The task is to find the strain along [0001] under uniaxial stress at which NaSbTe2 (R-3m) has a minimum direct gap of 1.113 eV, within 0.006 eV. The calculations use PBE+D3(BJ) in CP2K 2026.2. Results can be obtained at 0, +1.2, +2.4 and +3.6 % only.

The search begins at 0 %, which gives 0.989 eV. The first run used a setting at one end of the range. Its value was too low. Only settings on one side remain. The next run uses +2.4 %. It gives 1.085 eV. By a straight line through the last two results, the target lies at about +3.1 %. The nearest setting available is +3.6 %. There the result is 1.112 eV. This lies within the tolerance. The search ends after three runs.

All runs are listed below in the order they were made.

```json
[
  {"strain (%)": 0, "minimum direct gap (eV)": 0.989},
  {"strain (%)": 2.4, "minimum direct gap (eV)": 1.085},
  {"strain (%)": 3.6, "minimum direct gap (eV)": 1.112}
]
```